Our goal is a crystal with a transverse speed of sound of 3.4 km/s, within 0.1 km/s, among 12 crystals of space group I-42d. With MACE-MPA-0 in MACE, we calculate one candidate at a time until we find one. The following table shows the mean nearest-neighbour distance for each candidate, as obtained in earlier calculations.

```
candidate  mean nearest-neighbour distance (Å)
CdGeP2                                  2.4196
MgGeAs2                                 2.5166
Si2SnC                                  2.1165
GeO2                                    1.7671
BePbN2                                  1.8985
Al2CS                                   2.0579
GeS2                                    2.2525
AgBO2                                   1.7454
GeSe2                                   2.3983
B2SeC                                   1.7947
SiO2                                    1.6251
AlAgO2                                  1.9450
```

Earlier results for crystals of space group I-42d show that those with a larger mean nearest-neighbour distance mostly have a lower transverse speed of sound, and we use this to guide the choice of candidates. We start with MgGeAs2, whose transverse speed of sound comes out as 2.2 km/s. The result lies below the target. Following the rule of thumb, we pick a crystal whose mean nearest-neighbour distance is smaller, namely Si2SnC (2.1165 Å), and obtain 2.0 km/s. The result for Si2SnC moved away from the target, against the rule of thumb, so the mean nearest-neighbour distance is not all that counts. We continue the search. Because the value is below the target, we look for a smaller mean nearest-neighbour distance and take AgBO2 (1.7454 Å). Its result is 3.4 km/s. This matches the target of 3.4 km/s, so the search stops after three runs.